The question is at which strain along [110] under uniaxial stress the uniaxial stress of BN (zinc blende) reaches −9.884 GPa, within 2.000 GPa. Calculations with PET-OMat-S in UPET are used to answer it. No settings other than -2.4, -1.2, +1.2 and +2.4 % can be run.

A first run at +1.2 % gives 9.191 GPa.

So far the value is too high. The relevant fact is that more stretching needs more tensile stress. Accordingly, −2.4 % is tried next. Its result is −22.599 GPa.

A linear estimate based on the two most recent runs gives about −1.0 %. The nearest setting available is −1.2 %, and the result there is −11.050 GPa.

This result is within the tolerance. No further run is needed.